A crystal with the wanted minimum direct gap among crystals of space group Pmm2 that contain sulfur

The task here is to pick out, from 13 crystals of space group Pmm2 that contain sulfur, one with a minimum direct gap of 2.00 eV to within 0.05 eV. The minimum direct gap is calculated one crystal after another, using HSE06@PBE in GPAW. Before these calculations, the structures had been relaxed with PBEsol.

For reference, the mean atomic mass of each candidate, known beforehand:

```
candidate   mean atomic mass (u)
HfPbSO2                     89.9
ZrHf3S8                     73.6
ZnCdSeS                     72.2
LiZr2BiS6                   59.1
MgZnHg2S4                   77.4
MgCdSeS                     61.9
Cd6Te2SeS3                  92.1
MgZn5S6                     45.3
CaZr2PbS6                   62.2
SrZr2PbS6                   67.0
MgZr2PbS6                   60.6
Zr2CdPbS6                   69.4
Zn6Te2SeS3                  68.6
```

Past results on crystals of space group Pmm2 that contain sulfur point one way. A higher mean atomic mass usually comes with a smaller minimum direct gap, and that helps decide what to try. Candidate 1 is SrZr2PbS6, with a minimum direct gap of 1.86 eV. That's too low, so next is a crystal with a lower mean atomic mass: CaZr2PbS6, at 62.2 u. It gives 1.97 eV. This result fits, so this crystal is the answer and the search ends.